Among 9 crystals that contain tungsten, one with a density of 5.237 g/cm³, within 0.300 g/cm³, was searched for by calculating candidates one by one with PBE in VASP.

The table below lists the known mean atomic mass of each candidate.

```
candidate         mean atomic mass (u)
WBr2F2 (P-3m1)                   76.33
W3SiGe (Pm-3m)                  130.45
WMo2 (P4/nmm)                   125.25
WI6 (P6/mmm)                    135.03
WSiB4 (F-43m)                    42.53
WBi2 (CdI2 type)                200.60
ZrWS3 (Cmmm)                     74.25
NaW (Cmmm)                      103.42
TaWSi4 (P6/mmm)                  79.52
```

Among crystals that contain tungsten, a higher mean atomic mass has mostly gone with a higher density in earlier results. The search was guided by this relation. For WBr2F2, the first candidate, the calculated density is 6.554 g/cm³. With the value above the target, we turned to WSiB4, whose mean atomic mass is lower at 42.53 u, giving 4.556 g/cm³. The result falls short of the target. Moving to a higher mean atomic mass, we calculated ZrWS3 (74.25 u) and obtained 5.051 g/cm³. With this result within the tolerance, the crystal meets the target of 5.237 g/cm³, and no further candidates were examined.